The density of TaSiC2 (P6_3mc) is calculated at several values of biaxial strain in the (0001) plane with PBEsol in VASP, until it reaches 7.776 g/cm³ to within 0.010 g/cm³. Calculations are available only at 0, +0.75, +1.5 and +2.25 %.

The search begins at 0 %, which gives 7.949 g/cm³.

At this stage the result is too high. It is known that stretching a crystal usually lowers its density, so the search moved to +1.5 %, which gave 7.778 g/cm³.

The target is met at +1.5 %, where the value is 7.778 g/cm³. The search took two runs.